Using VASP 6.6.1 with r2SCAN, we search for the strain along [001] under uniaxial stress giving BaSrTi2O6 (Pmm2) a mean nearest-neighbour distance of 2.073 Å, within 0.001 Å. Runs can only be done at 0, +0.8, +1.6 and +2.4 %.

At 0 %, the first result is 2.079 Å.

Since the opening run used a limiting setting and its value was too high, only one side is left to try. Running +0.8 % next gives 2.073 Å. This lies within the tolerance of the target, so the search ends after two runs.